# HfVS4 (P-6m2): adjusting biaxial strain in the (0001) plane to reach a chosen mean nearest-neighbour distance

This section searches for the biaxial strain in the (0001) plane that brings the mean nearest-neighbour distance of HfVS4 (P-6m2) to 2.471 Å, within 0.001 Å. All runs use PBE+D3(BJ) in VASP 6.6.1. Only the settings -0.8, 0, +0.8 and +1.6 % are open to us for calculations.

At 0 %, our first run yields 2.456 Å. The current value is too low, and stretching a crystal usually moves its atoms apart. The next setting is therefore +0.8 %. It returns 2.463 Å. A straight line through the last two runs reaches the target at about +1.71 %. The nearest available setting is +1.6 %, which gives 2.471 Å. Since the value is within the tolerance, the search ends.